Matching a set formation energy across crystals that contain niobium

Among 9 crystals that contain niobium, one with a formation energy of -0.54 eV/atom is sought. The tolerance is 0.10 eV/atom. Calculations run one by one with GPAW and r2SCAN. For each candidate, the mean atomic mass is known in advance:

| candidate | structure | mean atomic mass (u) |
|---|---|---|
| Ti3Nb2Ru5 | P2/m | 83.48 |
| TiNbMo4 | P2/m | 87.43 |
| Nb4AsP3 | C2 | 67.43 |
| ZrTi2NbSi8 | Pmm2 | 42.05 |
| ZrNbO4 | P2_12_12 | 41.35 |
| Ba2ScNbO6 | Fm-3m | 50.85 |
| Ta2Nb3N5 | Immm | 71.07 |
| Nb6C5N | P-31m | 52.62 |
| ZrNbW2N4 | Pmm2 | 75.98 |

Among crystals that contain niobium, a higher mean atomic mass mostly goes with a higher formation energy. This rule comes from earlier results. It is used to pick the next candidate.

1. The first candidate is ZrNbO4. Its formation energy comes out as -3.18 eV/atom.
2. This is below the target. The next candidate should have a higher mean atomic mass. The choice is Ti3Nb2Ru5 (83.48 u), which gives -0.60 eV/atom.

This is the crystal sought. The search stops after two runs.